Here I determine, with PBEsol calculations in GPAW, the thickness of a film with (100) faces at which ZrCoBC (P4/nmm) has a density of states near the Fermi level of 0.58 states/eV per atom within 0.01 states/eV per atom. The calculations start from structures previously relaxed with r2SCAN. Only the settings 5, 6.7, 8.4 and 10.1 Å can be calculated here.

The first run, at 5 Å, gives 0.74 states/eV per atom.

At the extreme setting used first, the computed value is too high. The remaining settings lie on a single side, and 6.7 Å is taken next. It gives 0.57 states/eV per atom.

With this, the search is done. The result is within the tolerance, and it took two runs.